We ask which of 10 crystals of space group Pm that contain tin has a density of states near the Fermi level of 0.266 states/eV per atom, within 0.010 states/eV per atom. The density of states near the Fermi level is calculated with PBEsol in SIESTA, one candidate at a time. For each candidate, the table below lists the volume per atom obtained in earlier calculations.

| candidate | volume per atom (Å³) |
|---|---|
| LiAg5Sn2 | 18.14 |
| CoNi3Ag2Sn2 | 14.31 |
| NiCu3Ag2Sn2 | 15.23 |
| NiAg4PdSn2 | 16.79 |
| Ag2PdSn | 17.40 |
| CoNiPd2Si2Sn2 | 15.77 |
| NiAg2Sn | 16.56 |
| SiGe3Sn4 | 28.63 |
| Ni3Ag3Sn2 | 16.78 |
| Ni3Ag2PdSn2 | 14.83 |

Among crystals of space group Pm that contain tin, a larger volume per atom has mostly gone together with a lower density of states near the Fermi level in earlier results, and the search makes use of this.

We begin with NiCu3Ag2Sn2, for which the calculation gives 0.356 states/eV per atom.

Since the value is too high, we move to a crystal with a larger volume per atom, namely Ag2PdSn at 17.40 Å³. Its result is 0.362 states/eV per atom.

Contrary to the expected tendency, Ag2PdSn lies further from the target. The volume per atom alone does not decide the outcome, and we continue. As the value is too high, the next candidate should have a larger volume per atom. For LiAg5Sn2, with 18.14 Å³, the calculation gives 0.261 states/eV per atom.

The search thus ends with this crystal, which matches the target of 0.266 states/eV per atom within the tolerance. In total it took three runs.